The aim is to identify one of 11 films with (11-20) faces with an electron affinity of 4.69 eV, accurate to 0.10 eV, and HSE06@PBE calculations in GPAW 26.7.0 are carried out candidate by candidate. The structures had been optimised beforehand with PBEsol, a different method from that of the present calculations.

As a starting point, the band gap of every candidate is available from earlier calculations, and these values are given in the following table.

| candidate | crystal structure | film | band gap (eV) |
|---|---|---|---|
| ZnCd3Se4(11-20) | P3m1 | 6.3 Å | 2.70 |
| BN(11-20) | wurtzite | 7.6 Å | 5.46 |
| MgZn2Te3(11-20) | P3m1 | 6.5 Å | 2.45 |
| Sn2SeS(11-20) | R-3m | 8.3 Å | 1.21 |
| Al3AsP2(11-20) | P3m1 | 9.8 Å | 1.57 |
| Cs2NaBr3(11-20) | P-3m1 | 7.1 Å | 4.74 |
| ZnSiN2(11-20) | R3m | 4.6 Å | 2.36 |
| AlInP2(11-20) | P3m1 | 6.0 Å | 1.82 |
| GaInN2(11-20) | – | 7 Å, Ga at the surface | 1.88 |
| Al2CS(11-20) | P3m1 | 6.9 Å | 2.43 |
| LiNbS3(11-20) | R-3 | 9.2 Å | 1.75 |

The choice of candidates was guided by earlier results for films with (11-20) faces, in which a larger band gap is mostly accompanied by a smaller electron affinity.

1. Calculated first, ZnSiN2(11-20) has an electron affinity of 4.20 eV.
2. Since the target is undershot, the next candidate is LiNbS3(11-20), whose band gap is smaller at 1.75 eV, and it returns 4.97 eV.
3. A straight line through the last two points indicates a band gap of about 1.97 eV, and GaInN2(11-20), whose band gap of 1.88 eV is the nearest among the rest, returns 4.65 eV.

This crystal is therefore the one that was sought, and the search ended there.